Which biaxial strain in its plane gives the wanted band gap for WMo2S6 (single layer)

This search looks for the biaxial strain in its plane that gives WMo2S6 (single layer) a band gap of 1.55 eV. The tolerance is 0.02 eV. Each run uses PBEsol in VASP. Settings are fixed in advance. They are 0, +0.8, +1.6 and +2.4 %, and runs are possible at these only.

At 0 %, the first calculation gives 1.83 eV.

The first run used the setting at one end of the range. Its value was too high. Only settings on one side remain. The next run uses +1.6 %. It gives 1.54 eV.

This is within the tolerance. The search ends.